The target was an electronic permittivity of 3.194 for Li2O (antifluorite), within 0.020, reached by varying the share of Li replaced by Na. The calculations used PBE in VASP. Runs were possible only at 0, 12.5, 62.5, 87.5 and 100 %.

A first calculation at 100 % returned 3.246. An initial value above the target, obtained at the limit of the range, left settings on only one side to try. Next was 62.5 %: 3.086. A linear estimate from the last two runs put the target near 88 %. The run at 87.5 %, the closest setting available, gave 3.192. As this lay within the tolerance, the search stopped here, having used three runs.